The aim is to find the pressure that brings the mean nearest-neighbour distance of AlIr (CsCl type) to 2.605 Å, within 0.001 Å. This is done by a sequence of calculations with PBE in ABINIT. The settings open to calculation are restricted to 0, 2, 4 and 8 GPa.

The first run, at 0 GPa, gives 2.612 Å.

The value obtained so far is too high. Since pressure usually brings the atoms closer together, the next run is made at 2 GPa, which gives 2.605 Å.

This is within the tolerance, and the search ends.